I want to find, among 12 crystals of space group P4/mmm, one with a mean nearest-neighbour distance of 2.182 Å within 0.030 Å. Each candidate is calculated separately with MS2 in VASP 6.6.1.

The table lists the mean atomic mass, which I already have for all candidates.

| candidate | mean atomic mass (u) |
|---|---|
| ZrTiN2 | 41.8 |
| TaAlPb2O6 | 71.8 |
| MnPd | 80.7 |
| CdSnSe2 | 97.3 |
| HfVCN | 63.9 |
| TiNbCN | 41.7 |
| HfTaCN | 96.4 |
| HfNbCN | 74.4 |
| NbAl3Ni2 | 48.5 |
| TiNbRu2 | 85.7 |
| TiIn | 81.3 |
| MgZnO2 | 30.4 |

I choose using a trend from earlier results for crystals of space group P4/mmm: where the mean atomic mass is higher, the mean nearest-neighbour distance is mostly larger as well.

The first candidate is HfTaCN. Its mean nearest-neighbour distance is 2.231 Å. The value is too high, so the next candidate is TiNbRu2, with a lower mean atomic mass of 85.7 u. It yields 2.661 Å. This is against the rule of thumb: TiNbRu2 lies further from the target. Other factors besides the mean atomic mass matter, so I keep searching. To bring the value down I need a lower mean atomic mass, so I calculate NbAl3Ni2 (48.5 u) and find 2.533 Å. The result is above the target. Next I try MgZnO2, whose mean atomic mass is lower (30.4 u), and obtain 2.120 Å. To bring the value up I need a higher mean atomic mass, so I calculate TiNbCN (41.7 u) and find 2.188 Å. That matches the target of 2.182 Å within the tolerance, so I stop here.